## Search over pressure for a target density in InI (Cmcm)

This section determines the pressure that gives InI (Cmcm) a density of 6.418 g/cm³, within 0.040 g/cm³, from PBEsol calculations in VASP. The available settings are limited to 0, 1, 2, 3 and 4 GPa.

We start at 0 GPa and obtain 5.792 g/cm³. We know that pressure raises the density. As the present value is too low, the search continues with 1 GPa and obtains 6.041 g/cm³. The direction is right but the step too small, so the next run uses 3 GPa and gives 6.432 g/cm³. This value is within the tolerance, which ends the search. By interpolation, the value would equal 6.418 g/cm³ at approximately 2.93 GPa.